Selection from crystals of the CdI2 type by mean nearest-neighbour distance

Target: a mean nearest-neighbour distance of 2.553 Å within 0.020 Å, among 12 crystals of the CdI2 type. Each candidate was calculated individually with PET-OMat-S+D3(BJ) using UPET 0.3.1.

Each candidate is listed below with its mean atomic mass, which was available before the search.

```json
[
  {"candidate": "HfS2", "mean atomic mass (u)": 81},
  {"candidate": "SiO2", "mean atomic mass (u)": 20},
  {"candidate": "VCl2", "mean atomic mass (u)": 41},
  {"candidate": "ZrS2", "mean atomic mass (u)": 52},
  {"candidate": "SnSe2", "mean atomic mass (u)": 92},
  {"candidate": "HfSe2", "mean atomic mass (u)": 112},
  {"candidate": "BeCl2", "mean atomic mass (u)": 27},
  {"candidate": "HfO2", "mean atomic mass (u)": 70},
  {"candidate": "MgCl2", "mean atomic mass (u)": 32},
  {"candidate": "SnO2", "mean atomic mass (u)": 50},
  {"candidate": "SnS2", "mean atomic mass (u)": 61},
  {"candidate": "VBr2", "mean atomic mass (u)": 70}
]
```

Within crystals of the CdI2 type, earlier results link a higher mean atomic mass to a larger mean nearest-neighbour distance in most cases. The candidates were chosen on this basis.

First, SnSe2 was calculated. The result is 2.733 Å. Too high. Moving to a lower mean atomic mass, the next candidate is HfO2 (70 u), which yields 2.099 Å. A straight line through the last two points reaches the target at a mean atomic mass of about 86 u. Among the candidates not yet calculated, HfS2 (81 u) is closest and yields 2.537 Å. The result matches the target of 2.553 Å within the tolerance, so this is the crystal sought.